Target substitution energy in gallium-doped crystals

Which of 13 gallium-doped crystals has a substitution energy of 1.596 eV, within 0.070 eV? We calculate the substitution energy for one candidate at a time with r2SCAN in GPAW.

Earlier calculations provide the change in volume per atom for all candidates, as listed here.

| candidate | crystal structure | defect | change in volume (%) |
|---|---|---|---|
| CdAs2 | I4_122 | Ga-doped, cell of 24 atoms | -0.683 |
| TaGe2B | P3m1 | Ga-doped, cell of 36 atoms | 0.028 |
| Si5Ge7 | P3m1 | Ga-doped, cell of 36 atoms | 0.419 |
| NbSi3C4 | P3m1 | Ga-doped, cell of 32 atoms | 1.429 |
| WMoSi4 | P2 | Ga-doped, cell of 36 atoms | 0.542 |
| Zn2SeS | P6_3mc | Ga-doped, cell of 32 atoms | 1.447 |
| SiGe7 | Amm2 | Ga-doped, cell of 32 atoms | -0.082 |
| Si4GeC3 | Pmm2 | Ga-doped, cell of 32 atoms | 0.344 |
| InCuSe2 | I-42d | Ga-doped, cell of 32 atoms | -1.411 |
| Si | Ia-3 | Ga-doped, cell of 32 atoms | 0.143 |
| SnC | zinc blende | Ga-doped, cell of 32 atoms | -1.304 |
| CaAl2 | cubic Laves | Ga-doped, cell of 24 atoms | -0.283 |
| WSiC2 | P6_3mc | Ga-doped, cell of 32 atoms | 1.414 |

The search relies on a rule for gallium-doped crystals. From earlier results, those with a larger change in volume per atom mostly show a higher substitution energy.

We start with Ga-doped TaGe2B. It gives 0.218 eV. This is too low. So a crystal with a larger change in volume per atom is next: Ga-doped Zn2SeS, with 1.447 %. It gives 1.769 eV. The last two results give a linear estimate: a change in volume per atom of about 1.289 %. Of the candidates left, Ga-doped WSiC2 is closest, at 1.414 %. It gives 0.926 eV. The result is below the target. Next is Ga-doped NbSi3C4, whose change in volume per atom is larger, at 1.429 %. It gives 1.185 eV. The search ends without a match. Based on the results so far and the search rule, the wanted crystal should have a change in volume per atom between 1.429 % and 1.447 %. No untried candidate has a change in volume per atom in that range. The closest result was for Ga-doped Zn2SeS, with 1.769 eV.